Which share of Hg replaced by Zn brings the lattice parameter c of KHgSb (P-6m2) to 5.3421 Å, within 0.0040 Å? Calculations with PET-OMat-S, done in UPET 0.3.1, settle this. Runs are possible only at 0, 33.3, 66.7 and 100 %.

Start at 66.7 %. The run gives 5.4223 Å. Too high. With one run, the way to go is unclear. The second run, at 33.3 %, gives 5.3696 Å. Not far enough yet. Going further, to 0 %, gives 5.3427 Å. This lies within the tolerance. The search is complete after three runs.